The question addressed is which share of Ca replaced by Sr brings the lattice parameter a of CaMg2 (P6_3/mmc) to 6.487 Å, within 0.010 Å. Answers are obtained from PET-MAD-S 1.6 calculations carried out in UPET 0.3.1. Within this study, a crystal can be evaluated at 0, 25, 50, 75 and 100 % only.

Starting at 100 %, one obtains 6.514 Å. The initial calculation was made at an extreme setting and produced a value above the target. This leaves only settings on one side, and the search proceeds to 50 %, for which the result is 6.374 Å. Since the target falls between the values obtained at 50 % and 100 %, an intermediate setting, 75 %, is chosen next. This yields 6.443 Å. The search ends without a setting that satisfies the tolerance. Between the neighbouring settings 75 % and 100 % the result passes the target of 6.487 Å, but neither is close enough. The best available is 100 %, at 6.514 Å. Linear interpolation places the target at about 90 %.